# Search over strain along the line at right angles to a shortest lattice vector under uniaxial stress for a set electron affinity of GaSe (single layer)

Goal for GaSe (single layer): find the strain along the line at right angles to a shortest lattice vector under uniaxial stress that gives an electron affinity of 3.83 eV, to within 0.02 eV. Runs are done in GPAW at the HSE06@PBE level. Before these calculations, all structures had been relaxed using PBE. The available settings are -3, -1.5, 0, +1.5 and +3 %, and no others can be run.

At 0 % the result is 3.71 eV. Too low so far, and one run does not show which way to go. A second run at +3 % gives 3.96 eV. A straight line through the last two runs reaches the target at about +1.4 %. The nearest available setting is +1.5 %, which gives 3.83 eV. Target reached, and the search ends after three runs.